To identify which of 14 crystals of two elements has an elastic constant C11 of 100.85 GPa within 10.00 GPa, we calculate the candidates one at a time with PET-OMat-S in UPET 0.3.1.

For each candidate, the mean nearest-neighbour distance is known from earlier calculations and appears in the table below.

```
candidate,mean nearest-neighbour distance (Å)
Hf3P4 (I-43d),2.6639
GeS (rock salt),2.7188
NbAl5 (P6_322),2.8170
Ta3Nb2 (I4/mmm),2.8718
Mo3Ge (Pm-3n),2.5506
ZnTe (rock salt),2.8919
CaAl2 (cubic Laves),2.9976
YZn (CsCl type),3.0995
MgO (P4_2/mnm),1.9734
CoCu2 (fluorite),2.3801
NiIr3 (P4/mmm),2.6368
Na3Bi (Fm-3m),3.3395
Ru2W (P-3m1),2.6222
Mn2Fe (P-3m1),2.5025
```

In earlier results for crystals of two elements, the elastic constant C11 is mostly lower where the mean nearest-neighbour distance is larger. This guides which candidate we examine next.

The search begins with Ru2W, which yields 421.20 GPa.

The value exceeds the target, and we choose Na3Bi, whose mean nearest-neighbour distance is larger at 3.3395 Å. It gives 20.70 GPa.

A linear estimate from the last two points suggests a mean nearest-neighbour distance near 3.1960 Å. The closest remaining candidate is YZn, at 3.0995 Å, giving 88.37 GPa.

The last two results place the target at a mean nearest-neighbour distance of about 3.0552 Å on a straight line. Nearest among the remaining crystals is CaAl2 (2.9976 Å), which gave 108.13 GPa.

With this result, the search finds the crystal that matches the target of 100.85 GPa.